### Picking a crystal by its minimum direct gap among crystals that contain gallium

Take 8 crystals that contain gallium. We're looking for a minimum direct gap of 0.25 eV, to within 0.04 eV. We compute one candidate at a time, with PBE+D2 in Quantum ESPRESSO. Before these runs, the structures had already been relaxed, using PBE+D3(BJ).

Here's the mean atomic mass of each candidate. That part is known already.

| candidate | mean atomic mass (u) |
|---|---|
| Ga3InTe4 (P3m1) | 104 |
| Ga4Se3S (P3m1) | 68 |
| GaIn3Se3S (P3m1) | 85 |
| GaInO2 (R3m) | 54 |
| GaCl (R-3m) | 53 |
| Ga3InSe4 (P3m1) | 80 |
| Ga3InS4 (P3m1) | 57 |
| GaInSe2 (R3m) | 86 |

We look at earlier results for crystals that contain gallium. Those with a higher mean atomic mass mostly show a smaller minimum direct gap. So we choose with that in mind. Start with GaIn3Se3S. It comes out at 0.47 eV. That's above the target. We go for a higher mean atomic mass: GaInSe2, with 86 u. Result: 0.33 eV. The value is too high, so we move to a higher mean atomic mass. We take Ga3InTe4 (104 u) and get 0.27 eV. That is within the tolerance of the target. So we have found it, after three runs.